## Searching crystals of space group P4/mmm for a chosen mean nearest-neighbour distance

Here is our question. Which of 14 crystals of space group P4/mmm has a mean nearest-neighbour distance of 2.56 Å, within 0.04 Å? We calculate the mean nearest-neighbour distance for one candidate at a time, using MS2 in GPAW 26.7.0.

Each candidate has a known mean atomic mass. The following table lists them.

```
candidate  mean atomic mass (u)
Al2Pt                      83.0
TaRh                      141.9
TaAu                      189.0
BaFe2PbO6                  55.2
CrIr                      122.1
VIr                       121.6
Mn2TeSe                    79.1
ScInN2                     46.9
SbHF2                      40.2
Na2HI                      43.5
GaHF2                      27.2
NbSF2                      40.7
Sr2SeS                     71.6
Li4SO                      12.6
```

The mean atomic mass is a good guide here. For crystals of space group P4/mmm, earlier results show that a higher mean atomic mass mostly means a larger mean nearest-neighbour distance. We choose candidates with this in mind. The search starts at GaHF2. There the mean nearest-neighbour distance is 1.81 Å. This result is too low. So we pick a crystal with a higher mean atomic mass. We choose CrIr, whose mean atomic mass is 122.1 u. It gives 2.61 Å. A straight line through the last two results puts the target at a mean atomic mass of about 116.2 u. Of the remaining candidates, VIr comes nearest (121.6 u), and it gives 2.65 Å. This step did not help. The result for VIr went the wrong way. The mean atomic mass is only a rough guide. So we keep searching. Next, because the value is too high, comes Al2Pt, whose mean atomic mass of 83.0 u is lower. Its result is 2.57 Å. That is a match. The crystal meets the target of 2.56 Å, and the search ends after four runs.